**Finding the pressure for a target mean nearest-neighbour distance in MgHgS2 (P-4m2)**

The question is at which pressure the mean nearest-neighbour distance of MgHgS2 (P-4m2) reaches 2.421 Å, within 0.002 Å. Calculations with LDA in GPAW answer it. The available settings are limited to 0, 1, 2 and 4 GPa.

A first calculation at 0 GPa yields 2.446 Å.

The last value was too high. It is known that pressure usually brings the atoms closer together. We therefore try 1 GPa. With this setting the result is 2.433 Å.

The last two runs define a straight line. That line meets the target at about 1.9 GPa. The next run is at the nearest available setting, 2 GPa, and gives 2.421 Å.

The result falls inside the tolerance. The search is complete.